Which of 13 films that contain magnesium has a surface energy of 0.358 J/m², within 0.050 J/m²? To find out, the surface energy is calculated with SevenNet-0 in SevenNet for one candidate at a time.

The table below lists the mean nearest-neighbour distance of each candidate, as known from earlier calculations.

| candidate | crystal structure | film | mean nearest-neighbour distance (Å) |
|---|---|---|---|
| MgZn4S5(11-20) | R3m | 7.8 Å | 2.313 |
| MgZnCdO3(11-20) | P3m1 | 4.7 Å | 1.949 |
| MgS(10-10) | P6_3mc | 10.4 Å | 2.392 |
| Mg2ZnCdS4(11-20) | R-3m | 9.2 Å | 2.457 |
| Li5Mg(10-10) | P-62m | 13.7 Å | 2.981 |
| MgGeP2(110) | I-42d | 8.2 Å | 2.366 |
| Mg4ZnO5(010) | Immm | 6.3 Å | 2.117 |
| La2MgTiO6(010) | P2_1/c | 11.3 Å | 2.044 |
| CaMg2Sb2(10-11) | P-3m1 | 10.6 Å | 2.898 |
| Mg4HgTe5(100) | I-4 | 5.1 Å | 2.723 |
| MgZnO2(10-10) | R-3m | 4.4 Å | 1.918 |
| Mg3CdO4(010) | C2/m | 6.2 Å | 2.035 |
| Mg3Pd(111) | Cu3Au type | 12.0 Å | 2.841 |

Earlier results for films that contain magnesium show that those with a larger mean nearest-neighbour distance mostly have a lower surface energy. We use this to guide the choice among the candidates. The first candidate is MgZnCdO3(11-20). Its surface energy is 1.191 J/m². This is too high, so the next candidate should have a larger mean nearest-neighbour distance. We take Mg4HgTe5(100), with a mean nearest-neighbour distance of 2.723 Å, and obtain 0.381 J/m². Since the result falls within the tolerance, the search ends with this crystal.